## Volume per atom of Hg3SO6 (P3_121) as a function of biaxial strain in the (0001) plane

For Hg3SO6 (P3_121), which biaxial strain in the (0001) plane gives a volume per atom of 15.18 Å³ within 0.02 Å³? Calculations with rev-vdW-DF2 in VASP decide. Restriction: the setting is limited to -1.2, 0, +1.2 and +2.4 %.

The first run is at 0 % and gives 14.91 Å³. Result so far: too low. Known relation: stretching a crystal usually gives it more volume. Next setting accordingly: +1.2 %. Value: 15.04 Å³. The last two runs, joined by a straight line, put the target near +2.5 %. Run at +2.4 %, the closest available: 15.17 Å³. The target is 15.18 Å³, and this result is within the tolerance. Total: three runs.